Task: find the pressure at which Re (hcp) has a change in volume per atom of −0.947 % ± 0.070 %, using PBEsol in Quantum ESPRESSO 7.5. No setting other than 2, 4, 6 and 8 GPa can be run.

We start at 8 GPa and obtain −1.933 %. Since the first run, at an extreme setting, came out too low, the search can only move in one direction. 6 GPa is next and yields −1.469 %. A linear estimate based on the last two runs gives about 3.7 GPa. The closest setting available is 4 GPa, with −0.992 %. The result is close enough to −0.947 %, and the search ends here.

The table lists all runs described above in the order in which they were made.

```json
[
  {"pressure (GPa)": 8, "change in volume (%)": -1.933},
  {"pressure (GPa)": 6, "change in volume (%)": -1.469},
  {"pressure (GPa)": 4, "change in volume (%)": -0.992}
]
```